This page tracks a search through 8 crystals that contain germanium for a density of 5.8 g/cm³ within 0.1 g/cm³, with each candidate calculated separately in VASP 6.6.1 at the HSE06 level. Below, each candidate is shown with its mean atomic mass, known beforehand.

| candidate | mean atomic mass (u) |
|---|---|
| SiGe5N8 (Pm) | 35.95 |
| Ge4Te3Se (Pm) | 94.04 |
| Zn2GeO4 (Cmmm) | 38.20 |
| GeO2 (P1) | 34.88 |
| Mg4SiGe (P4/mmm) | 32.99 |
| BeCdGe2As4 (I-4) | 70.80 |
| Zn2GeO4 (I-42d) | 38.20 |
| Mg3BeGe4P8 (C2) | 38.76 |

For crystals that contain germanium, earlier results suggest that the mean atomic mass and the density mostly rise together, so those with a higher mean atomic mass tend to have a higher density. This guides the choice.

The first candidate is Mg3BeGe4P8, and its density comes out as 3.1 g/cm³. Below target. A candidate with a higher mean atomic mass is taken: BeCdGe2As4, mean atomic mass = 70.80 u, giving 5.3 g/cm³. Below target. The next choice is Ge4Te3Se, with a higher mean atomic mass of 94.04 u. Its result is 5.9 g/cm³. This crystal meets the tolerance, and the search closes after three runs.